The strain along a shortest lattice vector under uniaxial stress is sought at which InSe (single layer) has a band gap of 1.478 eV, within 0.008 eV, using calculations with vdW-DF-C09 in SIESTA. Structural relaxation had been carried out separately, with r2SCAN. Runs could be performed at -0.8, 0, +0.8 and +1.6 % and at no other settings.

A first calculation at 0 % gives 1.533 eV.

The value is too high, but one run cannot show the direction. A second run at +0.8 % gives 1.476 eV.

With this value inside the tolerance, no further runs are needed.